The search concerns which of 9 crystals of space group Cm has a maximum zone-centre phonon frequency without LO shift of 551.51 cm⁻¹ to within 10.00 cm⁻¹. Candidates are evaluated one by one using PET-OMat-S in UPET 0.3.1. The table below lists the previously known mean atomic mass of each candidate.

```json
[
  {"candidate": "AlGa5N6", "mean atomic mass (u)": 38.30},
  {"candidate": "Si10GeC", "mean atomic mass (u)": 30.46},
  {"candidate": "YInN2", "mean atomic mass (u)": 57.94},
  {"candidate": "Co3SiSn3", "mean atomic mass (u)": 80.14},
  {"candidate": "LaYTa2S8", "mean atomic mass (u)": 70.52},
  {"candidate": "Si9C", "mean atomic mass (u)": 26.48},
  {"candidate": "WMo2C3", "mean atomic mass (u)": 68.63},
  {"candidate": "AlIn3N4", "mean atomic mass (u)": 53.43},
  {"candidate": "Si2Ge3Sn", "mean atomic mass (u)": 65.46}
]
```

Among crystals of space group Cm, a lower maximum zone-centre phonon frequency without LO shift has mostly been found together with a higher mean atomic mass in earlier work. The selection is guided accordingly.

A value of 345.30 cm⁻¹ is obtained for Co3SiSn3, the first candidate. A lower mean atomic mass is sought next because the value is too low, and AlIn3N4, with a mean atomic mass of 53.43 u, gives 615.75 cm⁻¹. From a straight line through the two most recent results, a mean atomic mass of about 59.77 u is expected to meet the target. YInN2 (57.94 u) comes closest among those left and gives 546.12 cm⁻¹. The target of 551.51 cm⁻¹ is thus met by this crystal, and no further candidates were examined.